Using PBE in GPAW 26.7.0 with local orbitals, I calculated the electron affinity for one candidate at a time, to find which of 9 films that contain oxygen reaches 3.634 eV within 0.100 eV. The table below lists the band gap of each candidate, as known from earlier calculations.

```
candidate    crystal structure    film  band gap (eV)
HfSnO4(010)               Cmmm  10.4 Å          1.002
ZnSnO3(100)               C2/m  10.4 Å          1.545
ZrSiO4(001)             I4_1/a  10.6 Å          3.763
Ge2N2O(010)             Cmc2_1   8.8 Å          1.722
TaAlO4(001)               C2/m   6.2 Å          4.078
GeO2(001)             P4_12_12   9.1 Å          2.169
ScPO4(110)            I4_1/amd   4.7 Å          3.863
TeO2(010)           P2_12_12_1  10.2 Å          2.822
WPbO4(001)              I4_1/a   6.1 Å          3.499
```

For films that contain oxygen, earlier results indicate that the electron affinity is mostly smaller where the band gap is larger. The choice of candidates followed this.

For TaAlO4(001), the first candidate, the result was 2.789 eV. The result being too low, the next candidate was WPbO4(001), which has a smaller band gap (3.499 eV). It gave 3.776 eV. The last two results, taken on a straight line, point to a band gap of about 3.582 eV. With 3.763 eV, ZrSiO4(001) comes nearest of the remaining candidates, and its result was 3.613 eV. This is the crystal I was looking for, so the search ends here.